Sought: a crystal, out of 12 crystals of space group P-62m, whose longitudinal speed of sound is within 0.09 km/s of 5.70 km/s. Method: PET-OMat-S. Program: UPET 0.3.1. One candidate per run.

Each candidate is listed with its mean atomic mass, which is already known.

| candidate | mean atomic mass (u) |
|---|---|
| Ti3Co3SiGe2 | 55 |
| LiRuP | 46 |
| GaPt2 | 153 |
| HfTiTe2 | 120 |
| YGaPt | 118 |
| PdPtSi | 110 |
| Zr3Co3SiGe2 | 69 |
| TaMnSi | 88 |
| Sc3Al3Ga2Pt | 61 |
| Cs5AgSe3 | 112 |
| Ta6Si2B | 128 |
| Hf3Co3SiGe2 | 98 |

Among crystals of space group P-62m, a higher mean atomic mass mostly goes with a lower longitudinal speed of sound, according to earlier results. The choice of the next candidate follows this trend.

1. Ta6Si2B is taken first. Result: 5.19 km/s.
2. This is too low, so a crystal with a lower mean atomic mass is next: Cs5AgSe3, with a mean atomic mass of 112 u. It gives 1.87 km/s.
3. For Cs5AgSe3 the value departs from the target despite its mean atomic mass. Factors other than mean atomic mass play a role, and the search goes on. Since the result falls short of the target, the search turns to LiRuP, whose mean atomic mass is lower, at 46 u. Its result is 6.15 km/s.
4. A straight line through the previous two results gives a mean atomic mass of about 53 u for the target. Next is Ti3Co3SiGe2 (55 u), the nearest remaining, with 6.43 km/s.
5. With Ti3Co3SiGe2, the result moved away from the target instead of toward it. The mean atomic mass alone does not decide, and the search is continued. Since the result exceeds the target, the search turns to Zr3Co3SiGe2, whose mean atomic mass is higher, at 69 u. Its result is 5.86 km/s.
6. This is too high, so a crystal with a higher mean atomic mass is next: TaMnSi, with a mean atomic mass of 88 u. It gives 5.69 km/s.

This meets the target within the tolerance, and the search among the crystals ends here.